### Finding the biaxial strain in the (0001) plane that gives VAl5 (R-3c) a target density

For VAl5 (R-3c), the biaxial strain in the (0001) plane giving a density of 3.34 g/cm³ within 0.01 g/cm³ is sought through PET-MAD-S 1.6 calculations in UPET. We considered exclusively the values -1, 0, +1 and +2 %.

A first calculation at 0 % returns 3.44 g/cm³.

At this stage the result is too high. It is known that stretching a crystal usually lowers its density. The search therefore moves to +1 %, which yields 3.39 g/cm³.

The linear estimate from the last two runs is about +2.0 %. At +2 %, nearest to it, the result is 3.34 g/cm³.

The result agrees with the target of 3.34 g/cm³ within the tolerance, and the search is complete.